Selecting from crystals that contain silver by band gap

This section searches 17 crystals that contain silver for one with a band gap of 2.089 eV, within 0.100 eV, calculating one candidate at a time with HSE06 in VASP. Geometries come from an earlier relaxation with r2SCAN.

Known values of mean atomic mass for all candidates:

| candidate | mean atomic mass (u) |
|---|---|
| NaCo2AgO4 (C2/m) | 39.09 |
| Ag2PbO2 (C2/c) | 90.99 |
| Al2AgAuO4 (C2/m) | 52.85 |
| AlAgSiSe4 (I-4) | 68.40 |
| CuAgS (Cmcm) | 67.83 |
| Ga4In3AgS8 (P4/m) | 61.73 |
| CdAg2SiTe4 (I-4) | 108.33 |
| Ga2AgAsSe2 (I-4m2) | 80.03 |
| ZnCuAgSnS4 (I-4) | 60.47 |
| AlAgSiTeSe3 (P1) | 75.35 |
| Li2AgBi (F-43m) | 82.68 |
| Ta2Ag3 (I4/mmm) | 137.10 |
| Ag3AsO4 (R3c) | 57.82 |
| Cs2AgSbCl6 (Fm-3m) | 70.81 |
| Cs2InAgF6 (Fm-3m) | 60.25 |
| AgAuO2 (R-3m) | 84.21 |
| CuAgHgGeSe4 (Aem2) | 95.06 |

Among crystals that contain silver, a higher mean atomic mass has mostly gone with a smaller band gap in earlier results, and the search uses this as a guide.

1. The search begins with AgAuO2, which gives 0.000 eV.
2. This is too low, so a crystal with a lower mean atomic mass comes next: Al2AgAuO4, whose mean atomic mass is 52.85 u. It gives 2.089 eV.

That is close enough to 2.089 eV, so the search stops after two runs.